Volume per atom of Al4SbP3 (R3m) as a function of strain along [0001] under uniaxial stress

The workflow varies the strain along [0001] under uniaxial stress for Al4SbP3 (R3m). It stops when the calculated volume per atom is within 0.02 Å³ of 22.32 Å³. All runs use PET-MAD-S 1.6+D3(BJ) in UPET. Calculations are restricted to the settings -2, -1, 0, +1 and +2 %.

The first run is at 0 %. It gives 22.21 Å³. The current value is too low. It is known that stretching a crystal usually gives it more volume. The search therefore moves to +2 %, which gives 22.45 Å³. The linear estimate through the two latest points is +0.9 %. Rounded to an available setting, this is +1 %. The calculation there gives 22.32 Å³. The target of 22.32 Å³ is reached within the tolerance. The search stops after three runs.

The runs described above are listed below in chronological order.

| strain (%) | volume per atom (Å³) |
|---|---|
| 0 | 22.21 |
| 2 | 22.45 |
| 1 | 22.32 |